### Finding the biaxial strain in the (001) plane that gives ErNbO4 (I-4m2) a target volume per atom

I want the biaxial strain in the (001) plane at which the volume per atom of ErNbO4 (I-4m2) reaches 14.85 Å³, within 0.02 Å³. I calculate it with SevenNet-l3i5 in SevenNet. I can only run the calculation at -2, -1, 0, +1 and +2 %.

At +2 % the result is 15.21 Å³. So far the result is too high. I know that stretching a crystal usually gives it more volume. That points to 0 %, and there I got 14.96 Å³. A straight line through the last two runs reaches the target at about -0.9 %. The nearest setting available is -1 %, which gives 14.85 Å³. This result is within the tolerance, so no further runs are needed.